**Search over biaxial strain in the (10-10) plane for a target maximum zone-centre phonon frequency without LO shift in BN (wurtzite)**

We search for the biaxial strain in the (10-10) plane at which the maximum zone-centre phonon frequency without LO shift of BN (wurtzite) reaches 1109.8 cm⁻¹ within 0.9 cm⁻¹, computing each run with PBEsol in VASP. The setup permits runs at 0, +0.5, +1 and +1.5 %. No intermediate or further settings enter the calculation.

We start at 0 % and obtain 1116.5 cm⁻¹. With the first setting at the edge of the range and its value too high, the search has only one direction to go. It proceeds to +0.5 %, which gives 1109.8 cm⁻¹. That meets the tolerance, so no further run is needed.